We search 16 crystals that contain boron for a minimum direct gap of 3.9 eV, within 0.3 eV. Each candidate is calculated in turn with TPSS in VASP.

The table below lists the mean nearest-neighbour distance of each candidate from earlier calculations.

| candidate | structure | mean nearest-neighbour distance (Å) |
|---|---|---|
| AlBN2 | P-4m2 | 1.70 |
| BP | zinc blende | 1.97 |
| B6Sb5As | P3m1 | 2.23 |
| BN | zinc blende | 1.57 |
| BN | wurtzite | 1.57 |
| AlB5N6 | R3 | 1.60 |
| AlBN2 | Pca2_1 | 1.67 |
| GaBPN | P3m1 | 1.78 |
| AlBAs2 | R3m | 2.20 |
| Al2InBN4 | P3m1 | 1.80 |
| AlBN2 | R3m | 1.65 |
| AlB3As4 | P-43m | 2.17 |
| InBN2 | R3m | 1.71 |
| B6Sb5P | P3m1 | 2.19 |
| AlB2AsP2 | P3m1 | 2.04 |
| AlBP2 | R3m | 2.09 |

The choice is guided by earlier results for crystals that contain boron. In these, the minimum direct gap is mostly smaller where the mean nearest-neighbour distance is larger.

The search begins with Al2InBN4. The calculated minimum direct gap is 1.0 eV.

To bring the value up, a crystal with a smaller mean nearest-neighbour distance is chosen. This is BN (zinc blende) (1.57 Å), which gives 9.2 eV.

A linear estimate from the last two results gives a mean nearest-neighbour distance of about 1.72 Å. The closest remaining candidate is InBN2 (1.71 Å), which gives 0.7 eV.

Too low. Next is AlB5N6, whose mean nearest-neighbour distance is smaller at 1.60 Å. The result is 5.7 eV.

The linear estimate for the mean nearest-neighbour distance is about 1.64 Å. AlBN2 (R3m) comes closest among the remaining candidates, at 1.65 Å. Result: 4.0 eV.

This crystal matches the target. No further candidates are needed.